# Searching crystals that contain bismuth for a set band gap

The task was to find, among 8 crystals that contain bismuth, one whose band gap was 0.34 eV within 0.03 eV. Candidates were calculated one at a time with PBEsol in FLEUR. Structural relaxation had been done separately, with PBE. The known mean atomic mass of all candidates is given below.

| candidate | structure | mean atomic mass (u) |
|---|---|---|
| RbBi2 | cubic Laves | 167.8 |
| Bi2TeO2 | I4/mmm | 115.5 |
| Hg2BiCl | R3m | 161.4 |
| Na2TaBiO6 | P4/mmm | 53.2 |
| Bi2SO2 | I4/mmm | 96.4 |
| Bi2SeO2 | I4/mmm | 105.8 |
| LiSn2BiO6 | P4/mmm | 54.9 |
| AgBiO2 | Pmc2_1 | 87.2 |

Earlier results for crystals that contain bismuth showed that those with a higher mean atomic mass mostly had a smaller band gap, and this guided the choice.

The first candidate was Bi2TeO2, with a band gap of 0.00 eV.

The result was below the target, so AgBiO2 came next, at a lower mean atomic mass of 87.2 u. It gave 0.81 eV.

From a straight line through the two latest results, the target lay near a mean atomic mass of 103.6 u. We took Bi2SeO2, at 105.8 u, and obtained 0.32 eV.

It met the target of 0.34 eV, so no further crystals were examined.